Finding a target effective electron mass among crystals that contain boron

Starting from 12 crystals that contain boron, candidates were calculated one by one with r2SCAN in the unnamed code to find one with an effective electron mass of 1.4 mₑ, within 0.1 mₑ.

Earlier calculations had already given the band gap for every candidate, as shown in the following table.

| candidate | structure | band gap (eV) |
|---|---|---|
| GaBP2 | Pmc2_1 | 0.5 |
| Sc3Al3Ga2B4N12 | P3 | 2.2 |
| InBN2 | R3m | 1.2 |
| GaIn2BN4 | Pm | 0.9 |
| ScBN2 | R3m | 2.9 |
| Al3BAs2P2 | Fmm2 | 1.3 |
| Al3B2AsP4 | R3m | 0.8 |
| LiPbBO4 | I-4 | 1.8 |
| ScBN2 | Pmc2_1 | 1.8 |
| Ga2InB3P3N3 | P31m | 0.5 |
| Ga2InBN4 | P3m1 | 1.3 |
| AuBS2 | I-42d | 1.8 |

Among crystals that contain boron, a larger band gap mostly went with a larger effective electron mass in earlier results, and the search made use of this.

Sc3Al3Ga2B4N12 was taken as the first candidate. Its effective electron mass was 0.7 mₑ.

The result was below the target, and the next candidate was chosen with a larger band gap. This was ScBN2 (R3m) (2.9 eV), which gave 1.4 mₑ.

This was the crystal that had been looked for, and the search ended after two runs.